# Selection from films with (100) faces by ionisation energy

From 9 films with (100) faces, a crystal with an ionisation energy of 5.49 eV, within 0.08 eV, is to be found. Candidates are calculated singly with PBE+D3(BJ) in CP2K. All structures had been relaxed with r2SCAN before the values were calculated.

Values of band gap already calculated for the candidates are collected in the following table.

```json
[
  {"candidate": "AlGa4As5(100)", "crystal structure": "Imm2", "film": "6.0 Å", "band gap (eV)": 0.328},
  {"candidate": "BaCdPF(100)", "crystal structure": "P4/nmm", "film": "8.7 Å", "band gap (eV)": 1.143},
  {"candidate": "Mg2Ge3O8(100)", "crystal structure": "C2/m", "film": "9.7 Å", "band gap (eV)": 3.158},
  {"candidate": "GaAlN2(100)", "crystal structure": "P-4m2", "film": "7.9 Å", "band gap (eV)": 1.841},
  {"candidate": "AlGa2N3(100)", "crystal structure": "Imm2", "film": "9.5 Å", "band gap (eV)": 1.941},
  {"candidate": "Al4GaP5(100)", "crystal structure": "Imm2", "film": "7.8 Å", "band gap (eV)": 1.480},
  {"candidate": "Ca4P2O(100)", "crystal structure": "I4/mmm", "film": "4.5 Å", "band gap (eV)": 1.306},
  {"candidate": "SrBiClO2(100)", "crystal structure": "Cmcm", "film": "11.4 Å", "band gap (eV)": 1.502},
  {"candidate": "AlGa2Sb2As(100)", "crystal structure": "Imm2", "film": "4.3 Å", "band gap (eV)": 0.864}
]
```

In choosing among the candidates, use is made of the observation that, for films with (100) faces, a larger band gap mostly goes with a higher ionisation energy.

The first candidate is AlGa2Sb2As(100), with an ionisation energy of 4.95 eV. Too low. A larger band gap is chosen next, that of Ca4P2O(100) (1.306 eV), which yields 3.10 eV. The result for Ca4P2O(100) moved away from the target, against the rule of thumb, so the band gap is not all that counts. The search is continued. Since the value is too low, AlGa2N3(100) is calculated next for its larger band gap of 1.941 eV. The result is 5.67 eV. A linear estimate from the last two results places the target near a band gap of 1.897 eV. The closest remaining candidate, GaAlN2(100) at 1.841 eV, yields 5.49 eV. This matches 5.49 eV within the tolerance, so the search is concluded with this crystal.